I ask at which biaxial strain in the (001) plane the in-plane stress of ZnAg2GeS4 (I-4) reaches -0.81 GPa, within 0.10 GPa, and answer it with LDA calculations in SIESTA 5.4.2. I can only run calculations at the following settings: -1.5, -0.75, +0.75 and +1.5 %.

Beginning with -0.75 %, I get -0.51 GPa. I next try -1.5 %, because the current value is too high and more stretching needs more tensile stress. The run gives -1.04 GPa. I end the search without a match. Between -1.5 % and -0.75 %, two neighbouring settings, the result passes -0.81 GPa, yet both fall outside the tolerance. Of the two, -1.5 % comes closest with -1.04 GPa. Interpolating linearly, I place the target at about -1.17 %.